Which share of N replaced by P gives WN (WC type) a density of 15.990 g/cm³, within 0.200 g/cm³? To find out, we calculate the density with r2SCAN in VASP 6.6.1 at several settings. The choice is restricted to 0, 33.3, 66.7 and 100 %, since these are the only settings at which a run can be made.

Our first calculation is made at 66.7 %. It gives 13.213 g/cm³.

The value is too low, but from one run we cannot tell the direction. So we try 100 %, which gives 12.325 g/cm³.

That step moved us away from the target. We therefore try 33.3 %, on the other side, and obtain 14.163 g/cm³.

The result has moved towards the target without reaching it, so we go further, to 0 %, and find 16.029 g/cm³.

This meets the tolerance, and no further runs are needed.

Here are all the runs from this section, arranged in the order in which they were performed.

| share replaced (%) | density (g/cm³) |
|---|---|
| 66.7 | 13.213 |
| 100 | 12.325 |
| 33.3 | 14.163 |
| 0 | 16.029 |